### Finding the biaxial strain in the (001) plane that gives ZrO2 (P4_2/nmc) a chosen maximum zone-centre phonon frequency without LO shift

Using PBEsol in VASP, we determine the biaxial strain in the (001) plane at which ZrO2 (P4_2/nmc) attains a maximum zone-centre phonon frequency without LO shift of 633.42 cm⁻¹, to within 3.00 cm⁻¹. We compute this quantity only at -2.4, -1.2, 0, +1.2 and +2.4 %.

Starting at 0 %, we obtain a value of 641.46 cm⁻¹.

The value exceeds the target. Since one run does not reveal the direction, we calculate a second point at +1.2 % and obtain 633.97 cm⁻¹.

This result lies within the tolerance, and the search ends.